At what biaxial strain in the (0001) plane does the net spin moment per atom of Fe5Si3 (P6_3/mcm) come to 0.879 μB, to within 0.007 μB? I looked for it with PBEsol, run in Quantum ESPRESSO 7.5. Any run would have to use one of -3.6, -2.4, -1.2 and 0 %.

The first run, at 0 %, gives 0.917 μB. Since the first run already used a setting at the end of the range, there was nowhere to go but back. Its value had been too high. I moved to -2.4 %. That run gives 0.833 μB. From the last two runs, a linear estimate gives about -1.1 %. The closest available choice is -1.2 %. The result there is 0.878 μB. This is close enough to 0.879 μB. The search ends after three runs.